We want the share of Ge replaced by C at which Si7Ge8Sn (F-43m) has a lattice parameter a of 10.884 Å. A deviation of up to 0.100 Å is acceptable. The calculations use LDA in VASP. Only the settings 0, 12.5, 87.5 and 100 % are open to us.

We begin at 100 %. The result is 8.851 Å. The search starts at the edge of the range of settings. That first value is already too low. So every remaining candidate lies on one side. Next comes 87.5 %. The result is 9.144 Å. The last two runs define a straight line. That line hits the target at roughly 13 %. The run at 12.5 %, the nearest setting, gives 10.863 Å. That result is close enough to the target of 10.884 Å. The search stops here.